Here the candidates are 12 films that contain iron, and the target is a net spin moment per atom of 2.006 μB within 0.070 μB. We compute it with PBE in GPAW for one crystal at a time. Before starting, it helps to collect what earlier calculations tell us about the density of states near the Fermi level of each candidate:

| candidate | crystal structure | film | DOS within 0.2 eV of the Fermi level (states/eV per atom) |
|---|---|---|---|
| FePd(110) | P4/mmm | 7.7 Å | 0.95 |
| Fe3Pd2Pt(110) | P4/mmm | 7.7 Å | 0.98 |
| ZnFeNiSn(110) | P4mm | 8.6 Å | 0.56 |
| FeCo3(110) | P4/mmm | 5.3 Å | 1.21 |
| Fe4Ag(111) | – | 8 Å, Ag at the surface | 0.82 |
| Fe2RuOs(110) | – | 8 Å, Os at the surface | 1.30 |
| Fe2CoRh(001) | Cmcm | 6.2 Å | 0.72 |
| FeCoB2(010) | Pmc2_1 | 11.8 Å | 0.70 |
| NaLiFe2As2(100) | – | 8 Å, Na at the surface | 0.53 |
| Fe2Co(110) | Cmme | 5.8 Å | 1.00 |
| VFeB2(010) | Amm2 | 7.5 Å | 0.67 |
| FeCoNi2(110) | Pmm2 | 6.1 Å | 1.08 |

Previous results for films that contain iron indicate that the net spin moment per atom is mostly larger when the density of states near the Fermi level is higher. That helps us choose among the candidates. We start with Fe2Co(110) and obtain 2.431 μB. That is too high, so the next candidate has a lower density of states near the Fermi level: Fe4Ag(111), with 0.82 states/eV per atom. It gives 2.019 μB. This crystal matches the target of 2.006 μB, and the search ends after two runs.